Which of these 10 crystals that contain lead comes to a volume per atom of 24.83 Å³, within 0.60 Å³? Each is calculated in turn with PBEsol using the unnamed plane-wave code. The table below gives the known mean atomic mass of every candidate.

| candidate | mean atomic mass (u) |
|---|---|
| NbInPb2O6 (Amm2) | 72 |
| TaPbS2 (P6_3/mmc) | 113 |
| Ba2SrTi4PbO12 (I4/mmm) | 48 |
| Si3Sn4Pb9 (P3m1) | 151 |
| TaAlPb2O6 (Pmm2) | 72 |
| LaTiPb4 (P6/mmm) | 169 |
| GePb2C (P-4m2) | 125 |
| ZrTi2Pb3O9 (Cm) | 64 |
| PbO2 (Pnnm) | 80 |
| Ba2SrPb3O9 (Pm) | 75 |

Among crystals that contain lead, a higher mean atomic mass has mostly gone with a larger volume per atom in earlier results, and the search uses this.

The calculation for PbO2, the first candidate, gives 14.18 Å³.

Too low. The next candidate should have a higher mean atomic mass, so we take GePb2C (125 u). Its result is 24.69 Å³.

That settles the search: this crystal is the one wanted.